### Finding the share of Ti replaced by Nb that gives TiB2 (P6/mmm) a chosen entropy at 298 K

At which share of Ti replaced by Nb does the entropy at 298 K of TiB2 (P6/mmm) equal 13.5 J/(K·mol of atoms), within 0.2 J/(K·mol of atoms)? Calculations with PET-OMAD-S in UPET settle it. The search is limited to 0, 33.3, 66.7 and 100 %. Runs cannot be made at any other setting.

The search starts at 66.7 %. The result is 11.9 J/(K·mol of atoms). The result lies below the target. A second setting is needed to see the trend. At 0 %, the value is 9.2 J/(K·mol of atoms). The change made things worse. A run on the opposite side, at 100 %, gives 13.6 J/(K·mol of atoms). This lies within the tolerance. The search took three runs.